## Finding a target mean nearest-neighbour distance among crystals that contain strontium

The target is a mean nearest-neighbour distance of 2.6415 Å, with a tolerance of 0.0700 Å, among 16 crystals that contain strontium. Each candidate is calculated separately with PBEsol in the unnamed code. The table below gives the known mean atomic mass of each candidate.

| candidate | structure | mean atomic mass (u) |
|---|---|---|
| SrBiBrO2 | Cmcm | 82 |
| Ba2Sr2HfTi2NbO12 | P-4m2 | 50 |
| Sr2MnSiO6 | P-3m1 | 35 |
| SrCaPt3O8 | R3m | 65 |
| Ba3Sr | Fm-3m | 125 |
| Ba2Na3SrP3 | Amm2 | 58 |
| SrSi2 | P6/mmm | 48 |
| Sr2CaF6 | Immm | 37 |
| SrPt2Si | P6_222 | 126 |
| Sr3Ca4La | Im-3m | 70 |
| Sr5CaGeSnO2 | Amm2 | 70 |
| SrCuTeO | Cmcm | 74 |
| Sr2HgPt | R3m | 143 |
| Sr2LaNbO6 | Pmm2 | 50 |
| Sr2Au2AsP | P-6m2 | 113 |
| SrSiO3 | cubic perovskite | 33 |

In earlier results for crystals that contain strontium, the mean atomic mass and the mean nearest-neighbour distance mostly rise together. A higher mean atomic mass therefore points to a larger mean nearest-neighbour distance, and that guides the choice. I started with Ba2Na3SrP3 and got a mean nearest-neighbour distance of 3.0379 Å. Too high. The next candidate is Sr2CaF6, whose mean atomic mass is lower at 37 u, and it gives 2.3993 Å. A straight line through the last two results puts the target at a mean atomic mass of about 45 u. Of the remaining candidates, SrSi2 comes closest with 48 u, and it gives 2.6709 Å. That is within the tolerance, so this crystal is the one being looked for.